Crystals of space group R3: selection by band gap

The band gap of 12 crystals of space group R3 is calculated one by one with GLLB-SC (GPAW 26.7.0) until one reaches 4.578 eV within 0.200 eV. Relaxation was done separately, with PBE.

Table of candidates with mean atomic mass, known in advance:

```
candidate   mean atomic mass (u)
Ga2InBiO6                  55.92
Mg2ZrTiS6                  38.01
Hf3Si3N8                   52.27
ZnSn5Se6                   94.40
Al2CdGeO6                  33.50
Ga5InN6                    45.62
AlIn3O6                    46.74
NaLiNbSbS6                 43.70
Al3GaO6                    24.67
MgTi2ZnO6                  28.14
Si3Ge3N8                   29.59
GaIn2BiSe6                 98.22
```

The choice of candidates relies on earlier results for crystals of space group R3, in which a higher mean atomic mass has mostly come with a smaller band gap.

1. Began with Ga5InN6, which gives 2.235 eV.
2. Below target, so lower mean atomic mass next: Al3GaO6, mean atomic mass 24.67 u, gives 7.304 eV.
3. Estimate by straight line: mean atomic mass ≈ 35.94 u. Next Mg2ZrTiS6 (38.01 u): 2.105 eV.
4. Linear estimate: mean atomic mass about 31.66 u. Closest remaining candidate Al2CdGeO6 (33.50 u): 4.660 eV.

Accepted as the crystal looked for. Total: four runs.